The question here is at which biaxial strain in its plane the film height of NbSe2 (single layer) reaches 3.266 Å, within 0.005 Å. I answer it with calculations using r2SCAN in VASP 6.6.1. The calculations can be set up at -2.4, -1.2, 0, +1.2 and +2.4 %, and at no other settings.

Starting at 0 %, the calculation gives 3.319 Å.

Too high so far. Since a single run gives no direction, a second one follows at +1.2 %, with 3.294 Å.

The straight line through the two latest points crosses the target at roughly +2.5 %. At +2.4 %, the nearest setting, the value is 3.269 Å.

With this result inside the tolerance, the search is complete after three runs.